TiWGe (P-62m): volume per atom controlled by biaxial strain in the (11-20) plane

The aim was to find the biaxial strain in the (11-20) plane for which the volume per atom of TiWGe (P-62m) equals 15.845 Å³ within 0.010 Å³. All runs used r2SCAN in VASP. Calculations are available only at the following settings: -1, -0.5, 0, +0.5 and +1 %.

An initial calculation at 0 % yields 15.713 Å³. It is known that stretching a crystal usually gives it more volume. As the value so far was too low, the search moved to +0.5 %, where the result was 15.781 Å³. From a linear estimate based on the last two runs, the target should be reached near +0.97 %. The run at +1 %, the nearest available setting, gives 15.845 Å³. This lies within the tolerance of the target value, and the search therefore stops here.